This record asks which of 10 single layers has a band gap of 2.624 eV, to within 0.060 eV. The band gap is calculated for one candidate at a time with SCAN in VASP 6.6.1. For each candidate, the mean nearest-neighbour distance is already known from earlier calculations and is given here.

```
candidate	mean nearest-neighbour distance (Å)
PtS2	2.37
Bi2Sb2Te4SeS	2.96
W2Se3S	2.50
GaN	1.84
CaAl2S4	2.29
GeSe2	2.38
PtTe2	2.66
PtSe2	2.49
ZrHfS4	2.54
BiAsTeSe2	2.80
```

Earlier work on single layers suggests that their mean nearest-neighbour distances and band gaps mostly move in opposite directions, a larger mean nearest-neighbour distance going with a smaller band gap. That guided the selection here.

1. CaAl2S4 is calculated first and gives 2.334 eV.
2. As the result falls short of the target, the next candidate has a smaller mean nearest-neighbour distance. GaN (1.84 Å) yields 2.617 eV.

Target reached: GaN gives 2.617 eV, after two runs in total.